The search covers 12 crystals that contain silicon. Sought: a mean nearest-neighbour distance of 2.578 Å within 0.030 Å, calculated with vdW-DF-cx in SIESTA, one candidate per run. The mean atomic mass is already known for each candidate:

```
candidate              mean atomic mass (u)
SiSn3 (I-42d)                         96.05
SiC (zinc blende)                     20.05
TiNbSi (P3m1)                         56.29
TiSi2 (fluorite)                      34.68
ZrHfTiSiO8 (Pmm2)                     39.47
TiPtSi (half-Heusler)                 90.34
Co2SiGe (P2_1)                        54.65
HfPtSi (half-Heusler)                133.89
NbWSi4 (Amm2)                         64.85
SiSn3Pb (R3m)                        118.28
HfSi3SnC3 (R3m)                       52.19
HfTiV2Si4 (R3m)                       55.07
```

The choice of candidate relies on earlier results for crystals that contain silicon, in which a higher mean atomic mass mostly came with a larger mean nearest-neighbour distance.

First run on NbWSi4: 2.625 Å. A lower mean atomic mass should lower the result. Candidate TiNbSi (56.29 u) gives 2.550 Å. This crystal meets the target within tolerance, found after two runs. End of search.